# Strain along [001] under uniaxial stress and the volume per atom of Pb10SeS9 (C2/m)

We seek the strain along [001] under uniaxial stress at which Pb10SeS9 (C2/m) has a volume per atom of 26.348 Å³, within 0.020 Å³. The answer comes from PBEsol calculations in VASP. Only the settings 0, +1.5, +3 and +4.5 % are available for runs.

We start at 0 %. The result is 25.956 Å³. The value so far is too low. It is known that stretching a crystal usually gives it more volume. The next run therefore used +1.5 % and gave 26.094 Å³.

A straight line through the last two runs reaches the target at about +4.3 %. The nearest available setting is +4.5 %. It gives 26.353 Å³. This is close enough to the target of 26.348 Å³. The search stops here.